## Which of the crystals that contain zinc has the wanted minimum direct gap

The task is to find a crystal with a minimum direct gap of 4.918 eV, within 0.100 eV, among 11 crystals that contain zinc. Each candidate is calculated separately with MS2 in GPAW. The calculations start from structures relaxed with another method, PBEsol.

For each candidate, the mean atomic mass is known in advance, as listed below.

| candidate | structure | mean atomic mass (u) |
|---|---|---|
| ZnS | wurtzite | 48.72 |
| MgZn2S3 | I-4m2 | 41.87 |
| CaZn3O4 | P-43m | 37.53 |
| MgZn2O3 | I-4m2 | 33.84 |
| Mg3ZnS4 | Pm-3m | 33.32 |
| ZnSiN2 | Pna2_1 | 30.37 |
| ZnBeS2 | P3m1 | 34.63 |
| ZnS | P6_3mc | 48.72 |
| MgZnHg2S4 | Pmm2 | 77.39 |
| ZnCd2Te2Se | P3m1 | 104.06 |
| ZnSO4 | F-43m | 26.91 |

Among crystals that contain zinc, a higher mean atomic mass has in earlier results mostly gone together with a smaller minimum direct gap. The search draws on this tendency.

A first calculation for ZnS (P6_3mc) gives a minimum direct gap of 2.585 eV. The value lies below the target. A lower mean atomic mass is called for, and ZnSO4, at 26.91 u, gives 4.946 eV. This value is close enough to the target of 4.918 eV. The search among the crystals ends here.